Finding the biaxial strain in the (001) plane at which Si3Ge3N8 (C2) reaches a given strain normal to the plane

Calculations with MACE-MPA-0 in MACE 0.3.16 are used to find the biaxial strain in the (001) plane that brings the strain normal to the plane of Si3Ge3N8 (C2) to −0.92 %, within 0.20 %. Calculations are available only at the following settings: -3, -1.5, +1.5 and +3 %.

A first run is made at −1.5 %. It gives 0.92 %. The value so far is too high. Since a crystal that is stretched in a plane usually gets thinner across it, the next run uses +3 %, which gives −1.76 %.

A linear estimate from the last two runs points to about +1.6 %. The closest setting available is +1.5 %, which gives −0.89 %. With this value inside the tolerance, the search is complete after three runs.